Which of the crystals that contain arsenic has the wanted density

The target is a density of 4.582 g/cm³, within 0.200 g/cm³. There are 16 crystals that contain arsenic to choose from. Each is calculated in turn with PET-MAD-S 1.6 in UPET 0.3.1. The following table lists the candidates with their mean atomic mass, known beforehand.

```
candidate,structure,mean atomic mass (u)
Al2AsP,P3m1,40
GaIn3As4,R3m,89
Ga2AsP,P2_1/m,61
LuCdCuAs2,P3m1,100
In4AsP2N,R3m,76
MgPbAsP,R3m,84
NaAsNCl,R3m,37
Li2AlCuAs2,R3m,42
Y2GaPb2As,Amm2,123
Al3In2As4N,R3m,62
AlIn2B3As6,Cm,62
Al4SbAsP2,Cm,46
AlGaIn2As4,P3m1,78
Ga2In2Sb3As,Pmm2,101
BeGeAs2,R3m,58
Ga4SbAsP2,Cm,67
```

We choose candidates using a trend in earlier results for crystals that contain arsenic. In these, the density is mostly higher when the mean atomic mass is higher. For Al4SbAsP2, the first candidate, the calculated density is 3.279 g/cm³. The value falls short of the target. Ga4SbAsP2, whose mean atomic mass is higher at 67 u, is calculated next. It gives 4.874 g/cm³. Since the value is too high, we move to a lower mean atomic mass. The candidate is Al3In2As4N (62 u), which gives 4.653 g/cm³. The value fits the target within the tolerance. The search ends after three runs.